Which of 13 crystals of two elements has a density of 7.9 g/cm³, within 0.4 g/cm³? Candidates are calculated one at a time, using PET-OMat-S in UPET 0.3.1.

For every candidate, the mean atomic mass is already known:

```
candidate            mean atomic mass (u)
BaAu5 (P6/mmm)                      187.0
GeO2 (Pbcn)                          34.9
TiAl (C2/m)                          37.4
NbAl (Cmme)                          59.9
PdTe (P4_2/m)                       117.0
ZrPt3 (P6_3/mmc)                    169.1
TaAl2 (Cmmm)                         78.3
Mg3P2 (Ia-3)                         27.0
TiAl2 (I4_1/amd)                     33.9
TiZn2 (cubic Laves)                  59.5
LiI (wurtzite)                       66.9
CsSb (P6_3/mmc)                     127.3
TaGe2 (P6_222)                      108.7
```

The choice is guided by earlier results for crystals of two elements. There, a higher mean atomic mass usually means a higher density.

The opening candidate, TiZn2, yields 6.5 g/cm³.

That is too low. The next candidate has a higher mean atomic mass: TaAl2, at 78.3 u. It gives 8.0 g/cm³.

This is the crystal sought. The search ends after two runs.